For Cd5Te2SeS2 (R3m), the strain along [0001] under uniaxial stress yielding a mean nearest-neighbour distance of 2.623 Å to within 0.001 Å is sought. r2SCAN calculations with the unnamed code are used for this purpose. Calculations were restricted to -2.25, -1.5, -0.75 and 0 %.

The search is started at 0 %, where 2.626 Å is obtained. The value obtained so far was too high. Since stretching a crystal usually moves its atoms apart, the search was moved to -0.75 %, where 2.623 Å was obtained. This result is within the tolerance, so the search was concluded.